I looked for a crystal among 10 crystals of space group R-3 that contain sulfur with an elastic constant C11 of 145.67 GPa, give or take 3.00 GPa. Each candidate was calculated in turn with MACE-MPA-0 in MACE 0.3.16.

I collected the mean nearest-neighbour distance of the candidates from earlier calculations in this table:

```
candidate  mean nearest-neighbour distance (Å)
Cr3FeS8                                 2.2964
GaInS3                                  2.4642
MgNi4S6                                 2.3204
LaCu3S3                                 2.4298
AlGaS3                                  2.3946
Mg3FeS8                                 2.2519
InCu3S3                                 2.4053
Ba2SrRuS6                               2.5975
La2CoNiS6                               2.4378
FeNi3S8                                 2.1785
```

Among crystals of space group R-3 that contain sulfur, a larger mean nearest-neighbour distance has mostly gone with a lower elastic constant C11 in earlier results, so I let that guide which candidate to try. I started with La2CoNiS6, which gives 131.72 GPa. Too low. I moved to InCu3S3, whose mean nearest-neighbour distance is smaller at 2.4053 Å, and got 89.57 GPa. InCu3S3 broke the rule of thumb, moving away from the target, so mean nearest-neighbour distance is only a rough guide. The search continued. Since the result is below the target, I picked FeNi3S8, with a smaller mean nearest-neighbour distance of 2.1785 Å. Its result is 207.58 GPa. From a linear estimate over the last two runs, the mean nearest-neighbour distance should be about 2.2975 Å. The closest remaining candidate is Cr3FeS8 at 2.2964 Å, which gives 176.87 GPa. Too high. I moved to AlGaS3, whose mean nearest-neighbour distance is larger at 2.3946 Å, and got 147.97 GPa. That is close enough to 145.67 GPa, so the search ends with this crystal.